A search among crystals of three elements for a given Debye temperature

The following question is considered: which of 9 crystals of three elements has a Debye temperature of 950 K, within 10 K? The Debye temperature is obtained with MACE-MPA-0 in MACE 0.3.16, one candidate after another. From earlier calculations, the volume per atom is known for each of the candidates. The table below gives these values.

```json
[
  {"candidate": "MgBi2O6", "structure": "P-42_1m", "volume per atom (Å³)": 13.8},
  {"candidate": "ZrHf3C4", "structure": "Pm-3m", "volume per atom (Å³)": 12.7},
  {"candidate": "TiSiO4", "structure": "Cmmm", "volume per atom (Å³)": 9.3},
  {"candidate": "LuTaO4", "structure": "P1", "volume per atom (Å³)": 12.8},
  {"candidate": "CsPt2S3", "structure": "R-3m", "volume per atom (Å³)": 27.6},
  {"candidate": "CaHfO3", "structure": "cubic perovskite", "volume per atom (Å³)": 13.8},
  {"candidate": "Co10NiCu", "structure": "P3m1", "volume per atom (Å³)": 11.0},
  {"candidate": "Cd2MoC2", "structure": "Imm2", "volume per atom (Å³)": 18.7},
  {"candidate": "Li6CdO4", "structure": "P4_2/nmc", "volume per atom (Å³)": 10.2}
]
```

For crystals of three elements, a larger volume per atom has mostly been found to go with a lower Debye temperature in earlier results, and the choice of the next candidate is guided accordingly.

The search begins with MgBi2O6, and its Debye temperature is found to be 348 K. The value is too low. The next candidate is therefore TiSiO4, whose volume per atom is smaller, at 9.3 Å³, and for which 953 K is obtained. The target of 950 K is met within the tolerance, and the search among the crystals ends here.